Locating the share of In replaced by Ga at which Sc4AlIn3N8 (Cm) reached the desired lattice parameter c

Calculations with PBEsol in VASP 6.6.1 were made to find at which share of In replaced by Ga the lattice parameter c of Sc4AlIn3N8 (Cm) would come to 5.53 Å, with a tolerance of 0.01 Å. Only the settings 0, 33.3, 66.7 and 100 % were open to calculation.

The first run, at 66.7 %, gave 5.42 Å. As the result lay below the target and the direction was not yet known, a second run was made at 0 %. This gave 5.53 Å. This result met the target of 5.53 Å within the tolerance, which ended the search after two runs.